Searching crystals that contain copper for a target density

Among 13 crystals that contain copper, we want one whose density comes to 9.825 g/cm³, within 0.100 g/cm³. Calculations run one candidate at a time with PBE+D3 in CP2K 2026.2.

Below is the mean atomic mass for all candidates, known before the search starts.

```
candidate   structure  mean atomic mass (u)
MgCuPBr        P4/mmm                    50
LiCuS        P6_3/mmc                    34
InCuCl4          C2/m                    53
CuAg2TeS3I         Cm                    79
CuSnO2           P4mm                    54
LaCuO2           R-3m                    59
Cu2HgSiTe4      I-42m                   108
Sr2CuI2O2      I4/mmm                    75
GaCuS2          I-42d                    49
Cu2BrN             C2                    55
Cu3SbP          P-6m2                    69
GaInCu2O4       P-3m1                    47
CuAuSn2          Pnnm                   124
```

Past results for crystals that contain copper point the way: a higher mean atomic mass has mostly come with a higher density, and the choice follows from that.

Our first calculation is for Cu3SbP and gives 6.039 g/cm³. Below the target. CuAuSn2 has a higher mean atomic mass, 124 u, and gives 9.821 g/cm³. That fits the target of 9.825 g/cm³, so this crystal is the answer.